**Finding the biaxial strain in the (0001) plane that sets the minimum direct gap of Ga4SeS3 (P3m1)**

For Ga4SeS3 (P3m1), the biaxial strain in the (0001) plane is adjusted until the minimum direct gap comes to 1.578 eV, within 0.020 eV. The minimum direct gap is calculated with r2SCAN+D3(BJ) in GPAW. Runs are available only at 0, +0.5, +1 and +1.5 %.

Run one is at 0 % and gives 1.968 eV.
The starting setting was the most extreme one available. Its value exceeded the target. Settings on the far side do not exist, so the search moved the other way. With +0.5 %, the value is 1.839 eV.
A straight line through the last two runs reaches the target at about +1.51 %. The nearest available setting is +1.5 %. It gives 1.590 eV.
This value lies close enough to the target of 1.578 eV. The search is complete.